### Search over biaxial strain in the (0001) plane for a given strain normal to the plane of ZnS (P6_3mc)

At which biaxial strain in the (0001) plane does the strain normal to the plane of ZnS (P6_3mc) come to 2.1 %, within 0.2 %? Calculations with Stillinger-Weber in LAMMPS are used to answer this. No runs can be made at settings other than -1.6, -0.8, +0.8 and +1.6 %.

Starting at +1.6 %, the result is −1.7 %. So far the result is too low. It is known that a crystal that is stretched in a plane usually gets thinner across it. This points to +0.8 % as the next setting, and it gives −0.9 %.

A straight line through the last two runs reaches the target at about −2.20 %. The nearest available setting is −1.6 %, which gives 2.0 %. This meets the target within the tolerance. The search ends after three runs.